The search described here concerns the strain along [001] under uniaxial stress at which the density of Ti4C3N (Pm-3m) attains 5.202 g/cm³, allowing a deviation of 0.007 g/cm³. It relies on calculations with PBEsol, run in the unnamed plane-wave code. Results can be obtained at -1.5, 0, +1.5 and +3 %, and at no other settings.

A first calculation is carried out at 0 % and returns 5.155 g/cm³. It is known that stretching a crystal usually lowers its density. As the value at this stage is too low, the search proceeds to −1.5 %, which gives 5.204 g/cm³. The result is therefore close enough to the target of 5.202 g/cm³, and the search ends after two runs. Interpolation between the runs places the exact value of 5.202 g/cm³ at about −1.44 %.